The target was a bulk modulus of 76 GPa, within 6 GPa, and the candidates were 12 crystals that contain hafnium. I calculated them one at a time with PET-MAD-S 1.6 in UPET.

Earlier calculations had given the formation energy for every candidate, listed below.

```json
[
  {"candidate": "HfMoAs4 (Cm)", "formation energy (eV/atom)": -0.4974},
  {"candidate": "Zr4HfTaNbN7 (Cm)", "formation energy (eV/atom)": -1.7071},
  {"candidate": "HfW3Si6Ge2 (Cm)", "formation energy (eV/atom)": -0.1834},
  {"candidate": "NaHfAl4 (Pm)", "formation energy (eV/atom)": 0.0204},
  {"candidate": "Hf2WMoSi4 (Pmm2)", "formation energy (eV/atom)": -0.2582},
  {"candidate": "ZrHf3N4 (Pm-3m)", "formation energy (eV/atom)": -1.9263},
  {"candidate": "Hf2TiC2N (P3m1)", "formation energy (eV/atom)": -1.4161},
  {"candidate": "HfTi2CN2 (C2/c)", "formation energy (eV/atom)": -1.7059},
  {"candidate": "ZrHf3N4 (R-3m)", "formation energy (eV/atom)": -1.9312},
  {"candidate": "HfTa3C4 (Pm-3m)", "formation energy (eV/atom)": -0.8302},
  {"candidate": "ZrHfSi2 (Pmn2_1)", "formation energy (eV/atom)": -0.9263},
  {"candidate": "ScHfH4 (R-3m)", "formation energy (eV/atom)": -0.6246}
]
```

Earlier results for crystals that contain hafnium showed that those with a higher formation energy mostly had a lower bulk modulus, so I used that to guide the choice. First I calculated Hf2TiC2N. Its bulk modulus was 234 GPa. Since the value was too high, I went for HfW3Si6Ge2, with a higher formation energy of −0.1834 eV/atom. It came out at 171 GPa. That was too high, so I took a crystal with a higher formation energy next: NaHfAl4, with a formation energy of 0.0204 eV/atom. It gave 74 GPa. The result was within the tolerance, so the search among the crystals ended here after three runs.